For AlGa2N3 (Immm), we search for the strain along [100] under uniaxial stress that gives a band gap of 1.235 eV within 0.007 eV, using PBEsol in VASP 6.6.1. Runs exist only at the following settings: -3, -2, -1 and 0 %.

Starting at 0 %, the calculation gives 1.281 eV. A value that is too high at the outermost setting leaves only one direction open. The search therefore tries −1 % next and obtains 1.237 eV. This lies within the tolerance, so the search stops.